Biaxial strain in the (10-10) plane needed for a given in-plane stress of SiC (wurtzite)

For SiC (wurtzite), the biaxial strain in the (10-10) plane is adjusted until the in-plane stress comes to -3.873 GPa, within 0.600 GPa. The in-plane stress is calculated with PBE in GPAW. Runs are available only at -1, -0.5, +0.5 and +1 %.

The first run, at -1 %, gives -5.574 GPa. So far the result is too low. Because more stretching needs more tensile stress, the search moved to +0.5 %. That run gave 2.652 GPa. A straight line through the last two runs reaches the target at about -0.69 %. The nearest available setting is -0.5 %. It gives -2.740 GPa. The settings -1 % and -0.5 % are neighbours. The target of -3.873 GPa lies between their results. Neither result is within the tolerance. The closer one is -0.5 %, with -2.740 GPa. A straight line between the two results reaches the target at about -0.70 %.